## A crystal with a target formation energy among crystals that contain boron

The question is which of 15 crystals that contain boron has a formation energy of -0.83 eV/atom, within 0.06 eV/atom. I calculated the formation energy one candidate at a time with LDA in CP2K 2026.2. I started from the mean atomic mass, which is known for all candidates:

```
candidate   structure  mean atomic mass (u)
B3AsP2             Cm                 28.22
Al2GaBN4         Pmm2                 23.82
B2TeC            P3m1                 40.31
InBN2            Amm2                 38.41
B2SbN3       P6_3/mcm                 30.90
B4PN3           P-43m                 14.53
B2SbN            P3m1                 39.35
AlBPN      I2_12_12_1                 20.69
ScBAs2           P3m1                 51.40
InB3P4          P-43m                 33.89
Ni6BAs2         P-62m                 56.98
InB7PN7          Imm2                 19.97
ScB2C2         P4/mbm                 18.12
MnB              Pnma                 32.87
ZrB12           Fm-3m                 17.00
```

In earlier results for crystals that contain boron, the ones with a higher mean atomic mass mostly had a higher formation energy, which is what I used here.

For ScB2C2, my first candidate, the formation energy is -0.45 eV/atom. Since the value is too high, the next choice is B4PN3, whose mean atomic mass is lower at 14.53 u. The result is -0.86 eV/atom. That matches -0.83 eV/atom, so this is the crystal I was after, found in two runs.